### The biaxial strain in the (0001) plane required for a given volume per atom of NbVS4 (P-6m2)

The question considered here is at which biaxial strain in the (0001) plane the volume per atom of NbVS4 (P-6m2) reaches 17.161 Å³, to within 0.040 Å³. It is answered by calculations with PBE+D3(BJ) in VASP. The available settings are restricted to 0, +0.75, +1.5 and +2.25 %, and no intermediate values can be computed.

The first run, at 0 %, gives 17.020 Å³. At this stage the result is too low. It is known that stretching a crystal usually gives it more volume, and the search therefore moves to +1.5 %, where the value is 17.450 Å³. A linear estimate from the last two results places the target near +0.49 %. The run is therefore made at +0.75 %, the closest setting available, and yields 17.238 Å³. The search ends without a setting that satisfies the tolerance. The closest result, 17.238 Å³, belongs to +0.75 %. The target of 17.161 Å³ lies between the results for 0 % and +0.75 %, and a straight line between them meets it at about +0.49 %.